**How the strain along [001] under uniaxial stress was adjusted to set the density of W2MoSi3Ge3 (Cm)**

Our goal was a density of 9.757 g/cm³, within 0.004 g/cm³, for W2MoSi3Ge3 (Cm). The question was which strain along [001] under uniaxial stress gave this, and we found out by calculation with SevenNet-0 in SevenNet 0.13.0. We could only run calculations at -1.5, -0.75, 0, +0.75 and +1.5 %, so we limited the search to these settings.

As a starting point we chose 0 %. The result was 9.714 g/cm³.

At this point the value was too low. We knew that stretching a crystal usually lowers its density, so we chose -1.5 % as the next setting, on the side that this pointed to. It gave 9.757 g/cm³.

That result fell within the tolerance of the target, and we ended the search after two runs.